For Si2SnCO8 (P3m1), the pressure is sought that gives a volume per atom of 17.29 Å³ to within 0.04 Å³. Each setting is evaluated with PET-OMat-S in UPET. Runs can be carried out at 0, 1.5, 3, 4.5 and 6 GPa, and at no other settings.

A first calculation is made at 0 GPa and gives 17.74 Å³. Given that pressure lowers the volume per atom, and that the present value is too high, the setting 1.5 GPa follows. Its result is 17.54 Å³.

A linear estimate based on the last two results gives about 3.4 GPa. At 3 GPa, the nearest available setting, the value is 17.36 Å³. Since the last step did not go far enough, the setting is moved further in the same direction, to 4.5 GPa, where the result is 17.18 Å³. The target 17.29 Å³ falls between the results for 3 GPa and 4.5 GPa, which are adjacent settings. Both miss the tolerance. Closest: 3 GPa, at 17.36 Å³. A straight line between the two results crosses the target near 3.6 GPa.